# Finding the biaxial strain in the (001) plane at which BaFe2As2 (I4/mmm) reaches the wanted volume per atom

Using PBEsol in VASP, we search for the biaxial strain in the (001) plane at which the volume per atom of BaFe2As2 (I4/mmm) equals 18.716 Å³ within 0.020 Å³. The available settings are limited to -1.2, 0, +1.2 and +2.4 %.

Starting at 0 % gives 18.848 Å³.

So far the result is too high, and stretching a crystal usually gives it more volume. The search therefore moves to −1.2 %, giving 18.710 Å³.

The target, 18.716 Å³, is met within tolerance. Search complete.